The band gap of Li2NbBiO6 (R-3) depends on the strain along [0001] under uniaxial stress. We seek the setting that gives 1.43 eV, within 0.01 eV, using calculations with PBE in CP2K. It should be mentioned that the crystal structures had been relaxed with PBEsol before these values were calculated. Runs may be carried out at -1.5, 0, +1.5 and +3 %, and at no other settings.

Starting at 0 %, we obtain 1.50 eV. Because the value is too high and its dependence on the setting is not yet known, a second run follows at +3 %. It gives 1.35 eV.

From a linear estimate based on the last two runs, the target should be reached at about +1.4 %. The run at +1.5 %, the nearest possible setting, gives 1.43 eV. The result therefore meets the target within the tolerance. In total, three runs were needed.